Question: what biaxial strain in the (0001) plane gives HgZnTe2 (P3m1) a strain normal to the plane of -0.834 %, within 0.090 %? Runs at several settings with PBE in GPAW answer it. The calculations are limited to -1.5, -0.75, +0.75 and +1.5 %, and no other settings are possible.

We start at -0.75 % and obtain 0.458 %. Current value: too high. Because a crystal that is stretched in a plane usually gets thinner across it, the search moves toward +1.5 %. Result: -0.874 %. That is within tolerance: +1.5 % gives -0.874 %, after two runs in all.